**Finding the biaxial strain in the (0001) plane that gives ZrHfTiN3 (P3m1) a chosen strain normal to the plane**

This entry seeks the biaxial strain in the (0001) plane at which ZrHfTiN3 (P3m1) has a strain normal to the plane of 2.77 %. A deviation of 0.20 % is accepted. The runs use PET-MAD-S 1.6 in UPET 0.3.1. Only the settings -3, -1.5, +1.5 and +3 % are available for runs.

The search starts at +3 %. The value there is -2.23 %.

The result up to now is too low. The relevant fact is that a crystal that is stretched in a plane usually gets thinner across it. This points toward +1.5 %. At +1.5 % the value is -1.19 %.

By a linear estimate, the target lies near -4.2 %. The next run uses -3 %, which is nearest. It gives 2.65 %.

This is close enough to the target. No further runs are needed.